**Finding the pressure that gives MgAl2O4 (spinel) the wanted volume per atom**

Question: at which pressure does MgAl2O4 (spinel) reach a volume per atom of 9.33 Å³, to within 0.01 Å³? The answer comes from rigid-ion Morse calculations run in LAMMPS. Runs exist for 0, 1.5, 3 and 4.5 GPa and for no other settings.

The first run, at 4.5 GPa, gives 9.20 Å³.

So far the result is too low. We know that pressure lowers the volume per atom, so the search moves to 1.5 GPa. That run gives 9.33 Å³. It is within the tolerance, so the search is done after two runs.